Goal: a minimum optical phonon frequency of 129 cm⁻¹, within 4 cm⁻¹, among 11 crystals with the Heusler structure. Method: SevenNet-l3i5 in SevenNet, applied to one candidate after another.

The mean nearest-neighbour distance of every candidate is known from earlier calculations. Here they are.

```
candidate,mean nearest-neighbour distance (Å)
TlFeCo2,2.619
Li2InPb,3.021
Ni2PdSn,2.640
CoCu2Ru,2.536
MnNi2Si,2.461
FeRu2Si,2.561
CoRu2Sn,2.671
FeNi2Si,2.461
CuAg2Sn,2.868
Co2PtGe,2.553
Fe2RuPb,2.714
```

Earlier results for crystals with the Heusler structure show a trend. Those with a larger mean nearest-neighbour distance mostly have a lower minimum optical phonon frequency. We use this to guide the choice.

Starting with CoRu2Sn, we obtain 114 cm⁻¹. We are below the target. We pick a crystal with a smaller mean nearest-neighbour distance. That is TlFeCo2, with 2.619 Å, and it gives 127 cm⁻¹. That crystal meets the target of 129 cm⁻¹. The search ends after two runs.